This section determines, by r2SCAN calculations in VASP 6.6.1, the biaxial strain in the (001) plane that brings the density of La2CuO4 (Cmce) to 7.120 g/cm³ with a tolerance of 0.008 g/cm³. The available runs are restricted to -1, 0, +1 and +2 %.

Run one is made at 0 % and gives 7.059 g/cm³. It is known that stretching a crystal usually lowers its density. With the present value too low, the search therefore moves to -1 %, which returns 7.115 g/cm³. This is within tolerance of the target, so the search ends here.